# Worked exercise: finding the pressure that gives Ge3N4 (P31c) a chosen band gap

The band gap of Ge3N4 (P31c) depends on the pressure. We look for the pressure at which it equals 2.7 eV, within 0.1 eV. All runs use LDA in GPAW. Before these calculations, all structures had been relaxed with PBEsol. Runs are possible only at the settings 0, 4, 8 and 16 GPa.

Start with a run at 0 GPa. This gives 2.3 eV. A first result below the target at the outermost setting leaves only one direction open. The search therefore turns to 8 GPa and finds 2.7 eV. This lies within the tolerance, so we are done.